This section asks which share of Bi replaced by Sb gives GaInBiAs (R3m) a lattice parameter a of 4.315 Å, within 0.004 Å, and answers it with PBEsol calculations in the unnamed code. Calculations can be done at 0, 25, 50, 75 and 100 % and at no other setting.

The first value, obtained at 0 %, is 4.391 Å. A value that is too high at the outermost setting leaves a single direction open. The search therefore continues with 25 % and obtains 4.369 Å. A straight line through the two latest results crosses the target near 86 %. The closest available setting is 75 %, and it yields 4.332 Å. The last two runs, joined by a straight line, point to about 98 %. At 100 %, the nearest setting available, the result is 4.314 Å. This agrees with 4.315 Å to within the tolerance, and the search is complete.